Target: a formation energy of −1.313 eV/atom, within 0.040 eV/atom, among 12 crystals of space group P3m1 that contain sulfur. Candidates are computed one by one using PET-MAD-S 1.6 in UPET 0.3.1. Candidates and their mean atomic mass, known beforehand:

| candidate | mean atomic mass (u) |
|---|---|
| Mg2PbSeS2 | 66.48 |
| Zn6SeS5 | 52.63 |
| Zn3Hg3Se2S4 | 90.34 |
| In2CS | 68.43 |
| Mg3Zn3Se2S4 | 46.27 |
| InCuSeS | 72.35 |
| Cd3TeSeS | 95.98 |
| HgPbS2 | 117.98 |
| Mg2TeS | 52.07 |
| ZnPb2SeS2 | 103.81 |
| Zn3HgTe2S2 | 89.51 |
| GaCuSeS | 61.08 |

The choice is guided by earlier results for crystals of space group P3m1 that contain sulfur: where the mean atomic mass is higher, the formation energy is mostly higher.

For Cd3TeSeS, the first candidate, the result is −0.690 eV/atom.

Above the target, hence GaCuSeS next, whose mean atomic mass of 61.08 u is lower. Result: −0.512 eV/atom.

The result for GaCuSeS moved away from the target, against the rule of thumb, so the mean atomic mass is not all that counts. The search continues. Since the value is too high, we pick Mg3Zn3Se2S4 with its lower mean atomic mass (46.27 u) and obtain −1.286 eV/atom.

The search ends with Mg3Zn3Se2S4: −1.286 eV/atom, after three runs.